At which biaxial strain in the (0001) plane does the volume per atom of NbWSeS3 (P3m1) reach 19.3 Å³, within 0.1 Å³? Calculations with PBE+D3(BJ) in GPAW 26.7.0 answer this. Runs could be performed at -2.4, -1.2, 0, +1.2 and +2.4 % and at no other settings.

At 0 %, the first run yields 18.5 Å³.
Here the value was too low, and stretching a crystal usually gives it more volume. The next setting chosen on that basis was +1.2 %, giving 18.9 Å³.
On a straight line through the two latest results, the target falls at about +2.4 %, and the run at +2.4 %, the nearest available setting, gives 19.3 Å³.
Since this is within the tolerance of the target value, the search was complete after three runs.